Sought is the share of Ge replaced by Ti at which GeO2 (rutile) has a volume per atom of 9.9 Å³, within 0.1 Å³. Calculations with rigid-ion Morse in LAMMPS 22 Jul 2025 are used. Only 0, 25, 50, 75 and 100 % are supported as settings for new runs.

A first run is made at 75 %, giving 10.2 Å³. Since the result is too high and one run does not show the direction, 100 % is tried next. The result is 10.5 Å³. From a straight line through the last two results, the target is expected at about 50 %. The run at 50 %, the nearest possible, gives 9.9 Å³. This result lies within the tolerance of the target value, so no further runs were made.